Strain normal to the plane of TiSi2 (Fddd) as a function of biaxial strain in the (010) plane

This section determines, by PBE calculations in the unnamed code, the biaxial strain in the (010) plane for which the strain normal to the plane of TiSi2 (Fddd) is 0.52 %, within 0.05 %. Calculations can be carried out only at the following settings: -3, -1.5, +1.5 and +3 %.

The first run, at +3 %, gives -0.47 %. At this stage the result was too low. It is known that a crystal that is stretched in a plane usually gets thinner across it. Accordingly, the search moved to +1.5 %, where the calculated value was -0.24 %. A straight line through the last two runs reaches the target at about -3.5 %. The nearest available setting, -3 %, gives 0.54 %. This satisfies the tolerance. In total the search comprised three runs.